Search over biaxial strain in the (0001) plane for the target band gap of LaLuAl2O6 (R32)

For LaLuAl2O6 (R32), we vary the biaxial strain in the (0001) plane and calculate the band gap with PBEsol in VASP 6.6.1 until it meets 4.939 eV, within 0.007 eV. For this question, the workflow performs runs at -1.2, 0, +1.2 and +2.4 % and at no intermediate setting.

The first run, at 0 %, gives 4.915 eV. The value lies below the target. A single run gives no direction, so we try +2.4 % next and obtain 4.771 eV.

We turn back and run at −1.2 %, on the other side, which gives 4.952 eV. The search ends without a match. −1.2 % and 0 % are adjacent settings whose results enclose the target of 4.939 eV, but neither lies within the tolerance. The best result comes from −1.2 %, which gives 4.952 eV. Interpolating linearly, the target corresponds to about −0.8 %.